We search 16 crystals that contain gallium for a band gap of 0.495 eV, within 0.040 eV, calculating one candidate at a time with LDA in GPAW 26.7.0. We don't relax the structures in these runs. That step uses PBE, a different method, and happens first. We start with what we have, the mean atomic mass of every candidate:

```
candidate    structure  mean atomic mass (u)
GaIn2P3         C222_1                 65.38
AlGa3In2Sb6         Cm                 99.70
Ti2GaFeCo2        Cmcm                 56.53
Ga2AsN             R3m                 57.09
GaSb              Pa-3                 95.74
GaInP2          Pmn2_1                 61.62
GaInAs2          P-4m2                 83.60
AlGaIn2O6           Pm                 42.23
Ga2AsP            P3m1                 61.34
GaInSbP           Pmm2                 84.32
Ga7InAs3P5          Cm                 61.41
YGaIn2N4            Cm                 55.54
AlGaIn2P4         Pmm2                 56.28
Ga2In2AsP3         R3m                 67.12
AlGa7SbP7           Cm                 53.35
Al2GaIn3N6        P3m1                 46.02
```

We lean on a trend from earlier results. In crystals that contain gallium, the ones with a higher mean atomic mass mostly show a smaller band gap, and that tells us where to look.

The first candidate is GaSb, which gives 0.000 eV. That lands too low. We choose GaInAs2, which has a lower mean atomic mass of 83.60 u, and get 0.000 eV. Since we're below the target, we try GaIn2P3, with its lower mean atomic mass of 65.38 u. It gives 0.522 eV. This crystal fits 0.495 eV, and the search ends here after three runs.